### Searching crystals of space group Fm-3m for a target mean nearest-neighbour distance

The runs below search 11 crystals of space group Fm-3m for one with a mean nearest-neighbour distance of 2.5835 Å, within 0.0500 Å. Candidates are taken in turn, and each is calculated with r2SCAN in GPAW. Before any calculation of the target property, the mean atomic mass of every candidate was already available, as listed below.

```
candidate   mean atomic mass (u)
Sr2ZrSnO6                     48
Cs2SnPbBr6                   107
Ba6BiAsN2                    114
LuAl2BiO6                     53
Mg2FeH6                       12
Cu3Sb                         78
Cs2InAgBr6                    97
Rb2PtI6                      125
Ag3Sn                        111
K3Bi                          82
LaH3                          35
```

For crystals of space group Fm-3m, earlier results show that the mean atomic mass and the mean nearest-neighbour distance mostly rise together, with a higher mean atomic mass usually meaning a larger mean nearest-neighbour distance. This pattern guided which candidates were tried. The search starts with Mg2FeH6, whose mean nearest-neighbour distance comes out at 1.7039 Å. That result is too low, so the next candidate is a crystal with a higher mean atomic mass: Cu3Sb, whose mean atomic mass is 78 u. It gives 2.6759 Å. The result is too high. A crystal with a lower mean atomic mass is chosen next, namely LuAl2BiO6, with 53 u, and the calculation gives 2.0124 Å. For this search, the expected mean atomic mass lay between 53 u and 78 u, as indicated by the results so far and by the rule used to choose candidates. Since no untried candidate has a mean atomic mass in that window, the search was ended there. The closest value came from Cu3Sb, at 2.6759 Å.